Biaxial strain in the (001) plane needed for a given density of ErNi4Ag (F-43m)

For ErNi4Ag (F-43m), the biaxial strain in the (001) plane is adjusted until the density comes to 10.120 g/cm³, within 0.008 g/cm³. The density is calculated with PET-OMat-S in UPET 0.3.1. Runs are available only at -1.5, -1, -0.5 and 0 %.

The search starts at −1 %. The result is 10.230 g/cm³.

So far the result is too high. Because stretching a crystal usually lowers its density, the search moved to −0.5 %. That run gave 10.176 g/cm³.

From a straight line through the last two runs, the target lies at about +0.02 %. At 0 %, the nearest setting, the result is 10.123 g/cm³.

The target of 10.120 g/cm³ is reached within the tolerance. The search ends here after three runs.

The runs are summarized in the table below. They appear in the order in which they were carried out.

```
strain (%)	density (g/cm³)
-1	10.230
-0.5	10.176
0	10.123
```